### Search among crystals of space group I4/mmm for a target elastic constant C33

The aim is to find, among 14 crystals of space group I4/mmm, one with an elastic constant C33 of 288.81 GPa within 20.00 GPa. Candidates are calculated one at a time with PET-OMAD-S in UPET. The mean nearest-neighbour distance of every candidate is known from previous calculations and is tabulated as follows.

```
candidate  mean nearest-neighbour distance (Å)
YSc2AlN4                                 2.140
Ga4Ag3                                   2.850
CaRu2P2                                  2.477
LuNi2B2C                                 1.832
Hf2NbC3                                  2.249
HfTa3C4                                  2.229
Y2InN3                                   2.350
HfAl3                                    2.769
Cd2SnSe3                                 2.813
Hf3BC2                                   2.292
BePd2                                    2.390
Ba2HfSe4                                 2.759
TaAs2                                    2.736
Cd2SnS3                                  2.690
```

Earlier results for crystals of space group I4/mmm show that those with a larger mean nearest-neighbour distance mostly have a lower elastic constant C33. This guides the choice of candidates.

Starting with YSc2AlN4, the result is 439.28 GPa. This is too high, so a crystal with a larger mean nearest-neighbour distance is taken next: BePd2, whose mean nearest-neighbour distance is 2.390 Å. It gives 263.14 GPa. By a linear estimate from the last two results, the target corresponds to a mean nearest-neighbour distance of about 2.354 Å. The nearest remaining candidate is Y2InN3, at 2.350 Å. It gives 293.61 GPa. The crystal therefore meets the requirement, and the search stops after three runs.